**Using biaxial strain in the (100) plane to adjust the strain normal to the plane of WMo3N2 (Imm2)**

For WMo3N2 (Imm2), the strain normal to the plane depends on the biaxial strain in the (100) plane. We look for the setting that gives 0.780 %, within 0.070 %, using PET-OMat-S in UPET 0.3.1. Runs can only be made at -1.6, -0.8, +0.8 and +1.6 %.

We start at -0.8 %. The result is 0.364 %.

Here the result is too low. Since a crystal that is stretched in a plane usually gets thinner across it, we can tell where to look rather than guess. The next run uses -1.6 %, and it yields 0.758 %.

The result lies within the tolerance, so no further runs are needed.